For SiC (P6_3mc), the shear strain between [11-20] and [1-100] is varied until the band gap reaches 2.98 eV within 0.02 eV, with each run calculated by G0W0@PBE in VASP. The crystal structures had been relaxed with PBEsol before these calculations. The choice is limited to 0, +1.2, +2.4 and +3.6 %, because runs were possible only at these settings.

The search begins at 0 %, and the result there is 3.07 eV. With the first run at the limit of the range and its value too high, only the settings on the far side were left to try. +2.4 % came next and gave 2.87 eV. A linear estimate from the last two runs puts the target at about +1.1 %, so the next run is at +1.2 %, the nearest setting available. It gives 2.97 eV. This is within the tolerance, so the search ended after three runs.